Search over biaxial strain in the (001) plane for a target minimum direct gap of Nb2Pb2O7 (Fd-3m)

This search looks for the biaxial strain in the (001) plane at which Nb2Pb2O7 (Fd-3m) reaches a minimum direct gap of 1.072 eV, within 0.007 eV. I ran the calculations with LDA in SIESTA 5.4.2. Before these calculations, I relaxed all structures with PBE. Only the settings -2.4, -1.6, -0.8 and 0 % are open to me for calculations.

I started at 0 % and obtained 1.125 eV.
I started at the end of the available range and got a value that was too high. That leaves only the settings on one side, and I continued with -1.6 %, which gave 1.055 eV.
With the target between -1.6 % and 0 %, the next run was at -0.8 %. The result was 1.091 eV.
I found no setting that gives 1.072 eV within the tolerance. The settings -1.6 % and -0.8 % are adjacent, and their results lie on either side of the target without reaching it. Of the two, -1.6 % comes closest with 1.055 eV. Interpolating linearly, the target would be reached at about -1.22 %.